Matching the mean nearest-neighbour distance of NaGe3P3 (Pmc2_1) to a target by changing the biaxial strain in the (001) plane

We search for the biaxial strain in the (001) plane that brings the mean nearest-neighbour distance of NaGe3P3 (Pmc2_1) to 2.455 Å ± 0.001 Å. All runs use PBE in GPAW. Calculations can be done at -3, -2, -1 and 0 % only.

First run: 0 %, giving 2.461 Å. So far the value is too high. We know that stretching a crystal usually moves its atoms apart. The search therefore moves to −2 % and obtains 2.450 Å. A straight line through the last two runs reaches the target at about −1.1 %. The nearest available setting is −1 %. It gives 2.455 Å. This lies within the tolerance. The search stops here, after three runs.